The biaxial strain in the (001) plane at which ScAl3 (Cu3Au type) reaches the maximum zone-centre phonon frequency without LO shift I was after

My question here is simple: what biaxial strain in the (001) plane brings the maximum zone-centre phonon frequency without LO shift of ScAl3 (Cu3Au type) to 327.57 cm⁻¹, give or take 0.60 cm⁻¹? To find out, I ran PBE calculations in GPAW. I could only run the calculations at -1.5, -0.75, 0, +0.75 and +1.5 %, so the answer has to come from those settings.

At 0 %, the result is 329.11 cm⁻¹. Since the value is too high and one run cannot show the direction, I added a run at −1.5 %. It gives 344.93 cm⁻¹. That made things worse, so the next run is at +0.75 %, on the opposite side. It gives 326.01 cm⁻¹. The search finishes without a match. The target of 327.57 cm⁻¹ falls between the results for the neighbouring settings 0 % and +0.75 %, yet both miss it by more than the tolerance. I would pick 0 %, at 329.11 cm⁻¹, as the closest, and a straight line between the two results crosses the target at roughly +0.37 %.